This section describes a search for the pressure that brings the lattice parameter c of InCu3 (P-3m1) to 8.113 Å, with a tolerance of 0.003 Å. All runs use LDA in VASP 6.6.1. No setting other than 0, 2, 4 and 6 GPa can be used in a run.

The first run is made at 0 GPa and gives 8.156 Å. Because pressure usually shortens the lattice parameters and the current value is too high, 2 GPa is chosen for the next run. It yields 8.136 Å. A straight line through the last two runs reaches the target at about 4.3 GPa. The nearest available setting, 4 GPa, is used next and gives 8.113 Å. This is within the tolerance around the target of 8.113 Å, and the search is ended after three runs.